At which biaxial strain in the (001) plane does the mean nearest-neighbour distance of TaNbN (Cm) come to 2.1448 Å, within 0.0010 Å? I answered this with PBEsol calculations in VASP. The settings are limited to -1.6, -0.8, 0, +0.8 and +1.6 %, so any run has to use one of them.

My first run was at 0 %. It gave 2.1396 Å. The current value is too low. Stretching a crystal usually moves its atoms apart, so I chose +1.6 % as the next setting. It gave 2.1511 Å.

The last two runs put the target at about +0.72 % on a straight line. At +0.8 %, the nearest available setting, I got 2.1449 Å. Since this lies within the tolerance, no further runs were needed. The search took three runs in total.